**Ge3Sn (P-6m2): adjusting the biaxial strain in the (0001) plane to reach a set strain normal to the plane**

Problem: at which biaxial strain in the (0001) plane does the strain normal to the plane of Ge3Sn (P-6m2) reach 0.60 %, within 0.10 %? We answer this with PET-MAD-S 1.6+D3(BJ) calculations in UPET 0.3.1. Calculations are available only at the following settings: -2, -1, +1 and +2 %.

The first run, at +2 %, gives -0.98 %. Physics tells us that a crystal that is stretched in a plane usually gets thinner across it. With the current value too low, the search moves to +1 %, which gives -0.52 %. From a linear estimate based on the last two results, the target lies near -1.4 %. At -1 %, the closest setting, the result is 0.54 %. This is within the tolerance, so the search ends.